**Picking a crystal by shear modulus among crystals of two elements**

I wanted one of 14 crystals of two elements with a shear modulus of 12.41 GPa, within 2.00 GPa. The candidates were calculated one by one with PET-MAD-S 1.6 in UPET. From earlier calculations we already know the volume per atom of every candidate:

```
candidate    structure  volume per atom (Å³)
BaSb2           P6/mmm                36.711
Si7Pb9              Cm                31.406
SiGe11            P3m1                22.716
Si2Sn               Cm                24.672
LuHg         CsCl type                23.702
LaSe         rock salt                28.390
InAs       zinc blende                28.411
LaSb         rock salt                35.095
Ge2Pb            P-6m2                29.155
LiPb         CsCl type                22.278
Ta5W3             P2/m                17.140
Ga13C2            R-3m                19.485
InAs         rock salt                22.981
TaMo3            Fm-3m                16.183
```

Earlier results for crystals of two elements show that a larger volume per atom mostly goes with a lower shear modulus, so that's a useful guide for picking the next candidate.

The first candidate is Ta5W3, and its shear modulus comes out at 55.63 GPa.

That's above the target. Next is Ge2Pb, whose volume per atom is larger at 29.155 Å³, and it gives 22.00 GPa.

From the last two results, a linear estimate gives a volume per atom of about 32.581 Å³. Of the remaining crystals, Si7Pb9 is nearest with 31.406 Å³. Its result is 20.30 GPa.

That's too high, so next is a crystal with a larger volume per atom: LaSb, at 35.095 Å³. It gives 29.90 GPa.

LaSb went in the opposite direction to what the volume per atom suggested, so the volume per atom is only a rough guide. Since the result is above the target, I picked a crystal with a larger volume per atom, BaSb2 with 36.711 Å³, and got 11.82 GPa.

It's within the tolerance, so this is the one. Total: five runs.